Picking a crystal by its electron affinity among films that contain tellurium

We are looking among 14 films that contain tellurium for one with an electron affinity of 4.286 eV, give or take 0.040 eV. Each candidate is calculated separately with PBE in the unnamed plane-wave code.

We already have the band gap for all candidates from earlier calculations. Here they are.

```
candidate,crystal structure,film,band gap (eV)
Na4MgTe2Cl2(100),I4/mmm,8.8 Å,1.2
HgZnTe2(11-20),R3m,11.3 Å,0.8
CaTiTeO2(11-20),P3m1,5.5 Å,0.8
Hg5Te3Se2(11-20),R3m,4.6 Å,1.2
ZnCd4Te5(100),Imm2,4.6 Å,2.0
Sn4PbTe4Se(110),I4mm,12.8 Å,0.5
ZnCdHgTe3(010),Imm2,4.6 Å,1.5
MgCd3HgTe5(100),Imm2,9.4 Å,1.2
ZrGeTe4(110),Cmc2_1,7.7 Å,0.4
GeSnSb2Te5(010),Cm,6.2 Å,0.8
GeTe(11-20),R3m,4.2 Å,0.6
Sb4Te3Se3(110),C2/m,3.5 Å,0.2
ZnCdTeSe(11-20),R3m,6.6 Å,1.5
LiGaTe2(11-20),R3m,11.0 Å,0.7
```

Earlier results for films that contain tellurium show that those with a larger band gap mostly have a smaller electron affinity. We use this to choose the next candidate.

For CaTiTeO2(11-20), the first candidate, the electron affinity is 3.527 eV. Too low. We move to a smaller band gap and take Sb4Te3Se3(110), with 0.2 eV, which gives 4.840 eV. From the last two results, a straight line gives a band gap of about 0.5 eV. Closest among the rest is Sn4PbTe4Se(110) at 0.5 eV, which gives 3.695 eV. Drawing a line through the last two points, the target sits near a band gap of 0.3 eV. ZrGeTe4(110) comes closest with 0.4 eV and gives 4.305 eV. This is the crystal we were after, found after four runs.